Question: at what biaxial strain in the (001) plane is the minimum direct gap of SiGeSn2O8 (Cmm2) equal to 1.102 eV, within 0.010 eV? Method: PBE calculations with GPAW 26.7.0. Only the settings -1, 0, +1 and +2 % are available for runs.

The search begins at 0 %, which gives 1.169 eV.

The value is too high. With only one run we cannot yet tell which direction lowers it, so a second run follows at -1 %: 1.251 eV.

Draw a straight line through the last two results: it hits the target near +0.8 %. The nearest setting we can use is +1 %, and it gives 1.101 eV.

That is close enough to 1.102 eV, so we stop.